# Which of the crystals of space group Amm2 reaches a chosen density

Which of 13 crystals of space group Amm2 has a density of 7.6 g/cm³, within 0.3 g/cm³? We calculate the density with PBEsol in VASP, one candidate at a time.

We know the mean atomic mass of all candidates in advance, as the table below shows.

```
candidate      mean atomic mass (u)
NbWSi4                        64.85
Mg2CrSeO8                     25.63
Ni2Pd2PtRuSi3                 78.96
Mg3ZnSeS3                     39.18
Ta4NbN5                       88.67
Li4SiSnP4                     29.85
CoNiSi                        48.57
TiTaGe2                       93.52
HfTiGe2O6                     46.76
WMoSi3Ge                      72.78
Hf3Ti3Al2Pt                  103.12
Hf3NbO8                       63.03
Nb3Cu2TeS6                    60.48
```

Among crystals of space group Amm2, a higher mean atomic mass mostly goes with a higher density, as earlier results show. The search uses this relation to choose its candidates.

A first calculation, for Hf3NbO8, returns 9.8 g/cm³. Since the result exceeds the target, the next candidate has a lower mean atomic mass. We take HfTiGe2O6 (46.76 u) and find 6.0 g/cm³. A linear estimate from the last two results places the target near a mean atomic mass of 53.61 u. We take CoNiSi, the closest of those left at 48.57 u, and obtain 7.4 g/cm³. The crystal therefore satisfies the condition, and the search stops here.